The question is at which biaxial strain in the (0001) plane the volume per atom of Ba2TeS (R-3m) reaches 37.91 Å³, within 0.06 Å³. Calculations with r2SCAN in VASP answer it. Runs are available only at -1.5, -0.75, 0, +0.75 and +1.5 %.

The first run, at 0 %, gives 38.20 Å³. So far the result is too high. Because stretching a crystal usually gives it more volume, the search moved to −1.5 %. That run gave 37.58 Å³. From a straight line through the last two runs, the target lies at about −0.70 %. At −0.75 %, the nearest setting, the result is 37.89 Å³. This is within the tolerance of the target, so the search stops.

All runs are listed below in the order they were made.

\begin{tabular}{lr}
\hline
strain (\%) & volume per atom (Å³) \\
\hline
0 & 38.20 \\
-1.5 & 37.58 \\
-0.75 & 37.89 \\
\hline
\end{tabular}